At which biaxial strain in the (010) plane does W3MoS8 (Pmm2) attain a density of 7.48 g/cm³, within a tolerance of 0.01 g/cm³? Calculations with GFN1-xTB in tblite 0.8.0 are used to answer this. Runs can be carried out at -1.5, -1, -0.5 and 0 % only.

The search begins at 0 %, where the result is 7.29 g/cm³. At this stage the result is too low. It is known that stretching a crystal usually lowers its density. The search therefore moves to -0.5 %, where the calculated value is 7.35 g/cm³. Fitting a straight line to the two most recent runs gives an estimate of about -1.58 %. The nearest setting that can be used is -1.5 %, where the result is 7.48 g/cm³. As this lies within the tolerance, the search terminates here.